This search uses HSEsol in VASP to find the thickness of a film with (110) faces at which MgO (rock salt) reaches a band gap of 3.52 eV within 0.01 eV. Before these calculations, the structures had been relaxed with another method, PBE. Runs were not possible at arbitrary settings. We could use 4.5, 9, 13.5 and 18 Å and no others.

A first run at 13.5 Å returns 3.50 eV. That is lower than we want. One run alone does not show which way the setting should change, so a second run follows at 4.5 Å, giving 2.59 eV. The last step went the wrong way, so we try 18 Å, on the other side. It gives 3.52 eV. This meets the target within the tolerance, and the search stops here. All together, three runs were made.